We want to find the strain along [100] under uniaxial stress that brings the density of In4SbAs3 (Cm) to 5.829 g/cm³, within 0.004 g/cm³. The density is calculated with PET-OMAD-S+D3(BJ), using UPET. The available settings are limited to -1.6, -0.8, 0, +0.8 and +1.6 %, and no runs are possible between or beyond them.

We start at 0 %, which gives 5.809 g/cm³. The value so far is too low. Since stretching a crystal usually lowers its density, the next run moves to -1.6 %, which gives 5.852 g/cm³.

A straight line through the last two runs reaches the target at about -0.74 %. The nearest available setting is -0.8 %, which gives 5.830 g/cm³. This is within the tolerance, so the search ends here after three runs.